## Picking a crystal with a given bulk modulus from crystals with the half-Heusler structure that contain tin

This search goes through 8 crystals with the half-Heusler structure that contain tin to find one with a bulk modulus of 72.1 GPa, within 2.0 GPa. The bulk modulus is calculated for one candidate at a time, using PET-OMAD-S in UPET.

Earlier calculations give the formation energy for each candidate:

\begin{tabular}{lr}
\hline
candidate & formation energy (eV/atom) \\
\hline
HfPdSn & -0.7613 \\
MgAuSn & -0.4721 \\
LiMgSn & -0.1314 \\
LiAlSn & -0.1862 \\
MgCuSn & -0.1988 \\
MgAgSn & -0.1959 \\
ScCuSn & -0.6093 \\
ScAuSn & -0.8270 \\
\hline
\end{tabular}

Earlier results for crystals with the half-Heusler structure that contain tin show that those with a higher formation energy mostly have a lower bulk modulus. We use that to pick the next candidate.

First up is MgCuSn, with a bulk modulus of 67.5 GPa.

To bring the value up, we choose a crystal with a lower formation energy, namely MgAuSn (-0.4721 eV/atom). The result is 72.0 GPa.

The result falls inside the tolerance, so this crystal is the one we were after.